Target: an effective hole mass of 0.56 mₑ within 0.02 mₑ, among 12 crystals that contain selenium. Each candidate is calculated in turn with PBEsol+D3(BJ) in GPAW 26.7.0. All calculations use structures relaxed earlier with r2SCAN.

The minimum direct gap of each candidate is known from earlier calculations:

```
candidate   structure  minimum direct gap (eV)
ZnCd5Se3S3       P3m1                     0.57
Ag6SbPSe6          R3                     1.17
Al2SeS2          Imm2                     1.13
Cu2B2SeS3          C2                     1.67
Zn4BeSe5          I-4                     1.66
ZnCdSeS          P3m1                     0.68
Cd5PbSe3S3       P3m1                     0.83
Mg4BeSe5          I-4                     2.52
BeCd5Se3S3       P3m1                     0.64
Be3HgSe2S2       Pmm2                     1.44
ZnCd3Se4           Pm                     0.53
ZnCdSe2          P3m1                     0.60
```

For crystals that contain selenium, earlier results link a larger minimum direct gap mostly to a larger effective hole mass. The search uses this to choose candidates. The search starts with Be3HgSe2S2, whose effective hole mass comes out as 0.63 mₑ. This is too high, so a crystal with a smaller minimum direct gap comes next: Ag6SbPSe6, with 1.17 eV. It gives 0.56 mₑ. The value falls inside the tolerance, so the search stops with this crystal.